I looked for an effective hole mass of 0.392 mₑ, within 0.030 mₑ, among 11 crystals that contain copper. Each candidate was calculated in turn, using r2SCAN in the unnamed plane-wave code.

The table lists the band gap of every candidate. These values come from earlier calculations.

| candidate | band gap (eV) |
|---|---|
| Mg4Cu4AsP3 (P-43m) | 0.868 |
| Zn2AlCuS4 (I-42m) | 2.196 |
| Cu2HgSiSe2S2 (Fmm2) | 0.535 |
| Ga2Cu2Te3S (C2) | 0.769 |
| CuAgCl2 (P3m1) | 0.618 |
| Cu2Ag2SO (Cmm2) | 0.921 |
| AlInCu2SeS3 (P1) | 1.029 |
| Cu2GeTeS2 (Imm2) | 0.334 |
| YCuSO (P4/nmm) | 1.950 |
| Ga2CuAuS4 (I-4) | 0.811 |
| Cu3AgSO (R3m) | 1.366 |

The choice follows a trend seen for crystals that contain copper: where the band gap is larger, the effective hole mass is mostly larger too. The first candidate was Cu2GeTeS2. Its effective hole mass came out at 0.240 mₑ. That is too low, so I picked a crystal with a larger band gap: CuAgCl2, at 0.618 eV. It gave 1.180 mₑ. The last two results, on a straight line, call for a band gap near 0.380 eV. Among the remaining crystals, Cu2HgSiSe2S2 is closest with 0.535 eV. Its result was 0.390 mₑ. That matches 0.392 mₑ within the tolerance. This is the one. It took three runs.